The pressure at which the lattice parameter c of ScTaV2Re2 (Imm2) reaches 7.1640 Å, within 0.0060 Å, is sought here by calculations with PBEsol in VASP. The settings considered here are restricted to 0, 4, 8 and 12 GPa.

A first calculation at 0 GPa gives 7.2062 Å. It is known that pressure usually shortens the lattice parameters. With the current value too high, the calculation was therefore repeated at 8 GPa, which yielded 7.1284 Å. A linear estimate from the last two runs places the target near 4.3 GPa. The closest setting available is 4 GPa, and it yields 7.1660 Å. With this value, the target of 7.1640 Å is met within the tolerance, so the search was ended after three runs.